To find the biaxial strain in the (11-20) plane at which Ge2SnTe2Se (P-3m1) has a mean nearest-neighbour distance of 2.920 Å (within 0.001 Å), I ran a series of PBEsol calculations with VASP. Only 0, +1, +2 and +3 % are available as settings for the runs.

The search begins at 0 %, which gives 2.915 Å. Because stretching a crystal usually moves its atoms apart, a result that is too low points toward +2 %. Running that setting gives 2.925 Å. From a straight line through the last two runs, the target should be met at around +1.0 %. The closest setting is +1 %, and it gives 2.920 Å. That meets the target within the tolerance, so we can stop here.